Target: a density of 5.02 g/cm³, within 0.50 g/cm³. Candidates: 9 crystals of space group P422. Each is calculated in turn with PBEsol, using VASP 6.6.1. Each candidate's mean atomic mass, known in advance, is given below.

```
candidate,mean atomic mass (u)
CoPtW8Si2,148
CoNiW8Si2,137
TiWTe8,125
ZrVS8,40
ZrWTe8,130
HfWTe8,138
ZrHfSi2S8,49
Al8Cu2PtIr,61
TaNbI8,129
```

For crystals of space group P422, a higher mean atomic mass has mostly gone with a higher density in earlier results, and the choice follows this.

For ZrWTe8, the first candidate, the density is 7.45 g/cm³. Since the value is too high, the next candidate has a lower mean atomic mass: TaNbI8, with 129 u. Result: 4.87 g/cm³. The search is over: this is the crystal sought. Total: two runs.